The task is to find, among 12 crystals that contain arsenic, one whose band gap equals 0.399 eV within 0.050 eV. Calculations with PBEsol+D3(BJ) in GPAW 26.7.0 are done one candidate at a time. A prior relaxation with PBEsol provided the crystal structures.

We already know the mean atomic mass of all candidates. It is listed below.

\begin{tabular}{lrr}
\hline
candidate & structure & mean atomic mass (u) \\
\hline
AlGaIn2SbAs3 & Cm & 84.11 \\
ZnSiAs2 & R3m & 60.83 \\
GaIn2As2N & Cm & 77.20 \\
Ga5SbAs2P2 & Cm & 68.22 \\
Al2AsP & P-4m2 & 39.96 \\
Al6SbAsP4 & Cm & 40.21 \\
Al2Ga2As3P & Cm & 56.14 \\
B6As & R-3m & 19.97 \\
Ga5As3N2 & C2 & 60.14 \\
AlGa2In2As5 & Imm2 & 77.07 \\
Al2In2SbAs3 & C2 & 78.77 \\
Al2InAs3 & P3m1 & 65.59 \\
\hline
\end{tabular}

Earlier results for crystals that contain arsenic show a pattern. Those with a higher mean atomic mass mostly have a smaller band gap. This guides the choice of candidates.

A first calculation, for ZnSiAs2, gives a band gap of 0.000 eV.

The result lies below the target. We therefore turn to a crystal with a lower mean atomic mass: Al2Ga2As3P, at 56.14 u. Its value is 1.036 eV.

On a linear estimate, the target corresponds to a mean atomic mass of about 59.02 u. The nearest remaining candidate is Ga5As3N2, with a mean atomic mass of 60.14 u. It yields 0.214 eV.

This search closes without a result after three runs. Its guiding rule and the values found so far point to a mean atomic mass above 56.14 u and below 60.14 u. No candidate left untried lies in that window. The best approach was 0.214 eV, for Ga5As3N2.